**Search over the pressure for a desired band gap of HgAsI2N (Amm2)**

For HgAsI2N (Amm2), the aim is a band gap of 1.632 eV within 0.030 eV. The pressure is varied, and each setting is calculated with HSE06@PBE in GPAW 26.7.0. The crystal structures used here had been relaxed beforehand with rev-vdW-DF2. We were able to run the calculations at 0, 1.5, 3 and 6 GPa, and at no other settings.

The initial setting is 1.5 GPa, and it gives 1.788 eV.

This is too high, and a single run does not show which way to go. A second run at 6 GPa gives 1.404 eV.

From a straight line through the latest two values, the target falls at roughly 3.3 GPa. Running the nearest setting, 3 GPa, gives 1.639 eV.

Since this matches the target of 1.632 eV within the tolerance, no further runs are needed.

All runs discussed so far are summarized in the following table, listed in the sequence in which they were carried out.

| pressure (GPa) | band gap (eV) |
|---|---|
| 1.5 | 1.788 |
| 6 | 1.404 |
| 3 | 1.639 |